# Search among crystals that contain rhodium for a crystal with a specified density

We searched 12 crystals that contain rhodium for a crystal whose density equals 10.22 g/cm³ to within 0.30 g/cm³, calculating one candidate at a time with PBEsol in GPAW 26.7.0. Known values of the mean atomic mass for all candidates were as follows.

```
candidate,structure,mean atomic mass (u)
PtRhRu2,P3m1,125.03
NaRhO2,R-3m,39.47
Rh3Pb2S2,R-3m,112.46
RhTe,wurtzite,115.25
Rh4AsP,R-3m,86.26
RhSe2,rutile,86.95
ZnCdRh4O8,F-43m,51.24
Rh2Pb2O5,P4/mmm,77.80
LiCuRhBi,F-43m,95.59
Ti2Al3RhRu4,P4mm,68.39
Co2RhW,P4/mmm,101.15
Rh3Mo2,P-3m1,100.13
```

The choice was guided by earlier results for crystals that contain rhodium, in which a higher mean atomic mass mostly went with a higher density.

A first calculation for ZnCdRh4O8 yielded a density of 7.32 g/cm³.

As the last result was too low, the search moved to a higher mean atomic mass and took Rh2Pb2O5 (77.80 u), giving 9.55 g/cm³.

From the last two results, a straight line indicated a mean atomic mass of about 85.78 u. Of the crystals not yet calculated, Rh4AsP (86.26 u) was closest and gave 9.80 g/cm³.

According to a linear estimate, the target corresponded to a mean atomic mass of about 100.47 u. The next candidate was Rh3Mo2 (100.13 u), which gave 11.54 g/cm³.

The straight line through the previous two results reached the target at a mean atomic mass of about 89.61 u. Among those left, RhSe2 was nearest, at 86.95 u, and its result was 7.12 g/cm³.

Fitting a straight line to the last two points gave a mean atomic mass of roughly 96.19 u for the target. The candidate nearest to this, LiCuRhBi (95.59 u), gave 10.05 g/cm³.

With this result, the crystal that was looked for had been found.